The question was at which pressure the volume per atom of ZnSO4 (F-43m) comes to 18.83 Å³, within 0.06 Å³. I answered it by calculations with PBEsol in Quantum ESPRESSO. The calculations can only be carried out at 0, 1.5, 3, 4.5 and 6 GPa, so the answer is limited to these settings.

I began at 0 GPa, which gave 19.77 Å³. With the result too high, I relied on the fact that pressure lowers the volume per atom. That points towards 3 GPa, which gave 19.09 Å³.

A linear estimate based on the last two runs gives about 4.1 GPa, so I took the nearest available setting, 4.5 GPa. It gave 18.80 Å³. With this result the target is met within the tolerance, after three runs.